# Search among crystals of space group R-3m for a set effective electron mass

This memo tracks a search over 9 crystals of space group R-3m. Target effective electron mass: 0.36 mₑ, within 0.03 mₑ. Runs use rev-vdW-DF2 in VASP 6.6.1, one crystal at a time. Earlier calculations give the minimum direct gap of each candidate:

| candidate | minimum direct gap (eV) |
|---|---|
| ScInN2 | 2.41 |
| ZrNCl | 2.12 |
| GeBi2Sb2I2 | 0.30 |
| GePbI2Br2 | 1.37 |
| La2Te2S | 1.04 |
| HfCdCl6 | 3.71 |
| GeSnI2F2 | 2.05 |
| SnBi2Te4 | 0.36 |
| Sc2TeSe2 | 1.35 |

Guide for the choice: among crystals of space group R-3m, a larger minimum direct gap has mostly come with a larger effective electron mass in earlier results. The first run is on GeBi2Sb2I2. It gives 0.09 mₑ. Too low. Next is a crystal with a larger minimum direct gap: La2Te2S, at 1.04 eV. It gives 0.51 mₑ. Above target. Next candidate: SnBi2Te4, whose minimum direct gap is smaller at 0.36 eV. Result: 0.11 mₑ. Search closed. Based on the results so far and the search rule, the target crystal should have a minimum direct gap between 0.36 eV and 1.04 eV. No untried candidate falls in that range. The closest result was that of La2Te2S, at 0.51 mₑ.